For SiSnPbC (P3m1), the pressure is to be found at which the mean nearest-neighbour distance comes to 2.3153 Å ± 0.0020 Å. Each setting is calculated with rev-vdW-DF2 in CP2K 2026.2. Within this protocol, a run can be made at each of 0, 1.5, 3 and 4.5 GPa, and at no setting outside this list.

A first calculation at 0 GPa returns 2.3604 Å. So far the result is too high. It is known that pressure usually brings the atoms closer together. The search therefore continues with 1.5 GPa, and the calculation returns 2.3455 Å. Assuming a straight-line dependence through the last two runs, the target would be met at about 4.5 GPa. At 4.5 GPa, the nearest available setting, the result is 2.3151 Å. The result lies close enough to the target of 2.3153 Å, and the search stops after three runs.